**Formation energy of SnS2 (Fd-3m) as a function of share of S replaced by Se**

At which share of S replaced by Se does the formation energy of SnS2 (Fd-3m) reach -0.332 eV/atom, within 0.001 eV/atom? PBE calculations in VASP 6.6.1 are used to find out. The accessible settings are limited to 0, 25, 50, 87.5 and 100 %.

We start at 100 % and obtain -0.330 eV/atom.

Too high a value from the first run, made at the outermost setting, leaves one side to search. Running 87.5 % next yields -0.332 eV/atom. With the result this close to -0.332 eV/atom, within the tolerance, no further runs are needed. The search took two runs.